# Search among sheets that contain tin for a target energy above the bulk

The aim was to find which of 10 sheets that contain tin had an energy above the bulk of 0.398 J/m², within 0.003 J/m². The energy above the bulk was calculated for one candidate at a time with PET-MAD-S 1.6+D3(BJ) in UPET 0.3.1. For each candidate, the layer spacing from earlier calculations is given here.

| candidate | form | layer spacing (Å) |
|---|---|---|
| TiSn4S10 | 2 layers | 5.90 |
| Sn2Se3S | 2 layers | 6.13 |
| Sn2BrN | 2 layers | 10.84 |
| SnPb3I8 | 2 layers | 7.05 |
| GeSn3Se8 | 2 layers | 6.16 |
| PtSnS4 | 3 layers | 5.50 |
| Sn3Se4S2 | 2 layers | 6.11 |
| BaSnF4 | 2 layers | 10.84 |
| Hf2TiSnS8 | 2 layers | 5.84 |
| Pt2SnSe4S2 | 2 layers | 5.64 |

For sheets that contain tin, earlier results indicated that the energy above the bulk is mostly lower where the layer spacing is larger. This was used to pick candidates.

The search started from Hf2TiSnS8, which gave 0.369 J/m².

This was too low, so a crystal with a smaller layer spacing came next: PtSnS4, with a layer spacing of 5.50 Å. It gave 0.398 J/m².

The value was within the tolerance, so this crystal was taken as the result of the search.